The aim is to find the pressure at which the density of InAlN2 (Pmn2_1) reaches 5.448 g/cm³, to within 0.010 g/cm³. This is answered with PBE calculations in VASP. Runs may be carried out at 0, 1.5, 3, 4.5 and 6 GPa, and at no other settings.

At 6 GPa, the starting point, the result is 5.593 g/cm³. The value so far is too high. Since pressure raises the density, the next setting lies on the side this indicates, and 3 GPa gives 5.495 g/cm³. The last two points, joined by a straight line, meet the target at around 1.6 GPa. Taking the nearest available setting, 1.5 GPa, the result is 5.443 g/cm³. That lies within tolerance of the target of 5.448 g/cm³, and the search stops after three runs.